Picking one of the crystals that contain nitrogen by its Fermi velocity

Here the question is which crystal among 12 crystals that contain nitrogen reaches a Fermi velocity of 3.0 ×10⁵ m/s, within 0.3 ×10⁵ m/s. We calculate the Fermi velocity candidate by candidate with AM05 in VASP 6.6.1. The following table shows the mean nearest-neighbour distance for each candidate, as obtained in earlier calculations.

```
candidate	mean nearest-neighbour distance (Å)
ZrWN2 (P4/mmm)	2.2060
HfN (rock salt)	2.2423
ZrHfN2 (P4/mmm)	2.2575
TaCrCN (R3m)	2.0776
HfWN2 (P4/mmm)	2.1911
BSi2N (Pmm2)	1.7804
NbN (zinc blende)	2.0548
MnN (zinc blende)	1.8240
GaN (WC type)	2.1536
NbVCN (P3m1)	2.0990
AlWN2 (Imm2)	2.1167
NbN (wurtzite)	1.9840
```

Since earlier results for crystals that contain nitrogen show that those with a larger mean nearest-neighbour distance mostly have a higher Fermi velocity, we let the mean nearest-neighbour distance guide our choice.

The calculation for AlWN2, our first candidate, yields 3.9 ×10⁵ m/s. Because the value is above the target, we look for a smaller mean nearest-neighbour distance and take TaCrCN (2.0776 Å). Its result is 3.4 ×10⁵ m/s. A straight line through the last two results puts the target at a mean nearest-neighbour distance of about 2.0463 Å. Of the candidates left, NbN (zinc blende) is closest, at 2.0548 Å. It gives 3.7 ×10⁵ m/s. Against our expectation, the result for NbN (zinc blende) moved away from the target, a reminder that the mean nearest-neighbour distance is only a rough guide. The search continues. Since we are above the target, the next candidate should have a smaller mean nearest-neighbour distance. We choose NbN (wurtzite), whose mean nearest-neighbour distance is 1.9840 Å, and get 3.2 ×10⁵ m/s. The search among the crystals is complete, since this one meets the target of 3.0 ×10⁵ m/s.